The target is a bulk modulus of 143.8 GPa, within 5.0 GPa, among 13 crystals that contain gallium. Calculations with PET-OMat-S in UPET 0.3.1 were done for one candidate at a time. The volume per atom of each candidate is already known from earlier calculations and is listed in the table below.

```
candidate,volume per atom (Å³)
Ga2Pt3Sb2 (C2/m),20.447
Mn3GaC (Pm-3m),10.997
Al2GaIn3Sb6 (P3m1),33.281
LaScCrGa6 (F-43m),19.006
Nb4AlGaC2 (P-3m1),14.801
GaInB6Sb8 (Amm2),21.439
AlGa5As6 (Cm),23.776
LaGa3Rh (I4mm),20.210
Ga3InSb2As2 (Amm2),28.416
GaCuSi (half-Heusler),16.201
Ga4InN5 (R-3m),10.425
Ga2SbAs (Pmn2_1),26.781
LaYGa4Rh6 (P6/mmm),17.575
```

Earlier results for crystals that contain gallium show that those with a larger volume per atom mostly have a lower bulk modulus, and this was used to guide the choice of candidates.

For the first candidate, Al2GaIn3Sb6, the bulk modulus is 41.4 GPa. As this is too low, a crystal with a smaller volume per atom was needed, and LaScCrGa6, at 19.006 Å³, gives 79.7 GPa. Since the result is too low, I moved to Ga4InN5, whose volume per atom is smaller at 10.425 Å³, and this gives 188.8 GPa. The last two results give a linear estimate of about 13.964 Å³ for the volume per atom. Among those left, Nb4AlGaC2 comes nearest at 14.801 Å³, and its result is 166.8 GPa. As this is too high, a crystal with a larger volume per atom was needed, and LaYGa4Rh6, at 17.575 Å³, gives 141.4 GPa. As this falls within the tolerance, this crystal is the one sought, and no further crystals were examined.